For C (Fmmm), I need the strain along [100] under uniaxial stress that brings the volume per atom to 8.97 Å³, within 0.01 Å³. The runs use optB88-vdW in CP2K 2026.2. I can only run the calculation at -1, 0, +1 and +2 %.

First run, at 0 %: 8.82 Å³.

I need to correct a value that is too low. Given that stretching a crystal usually gives it more volume, the setting to try is +2 %. It yields 8.97 Å³. That meets the target of 8.97 Å³, and I end the search.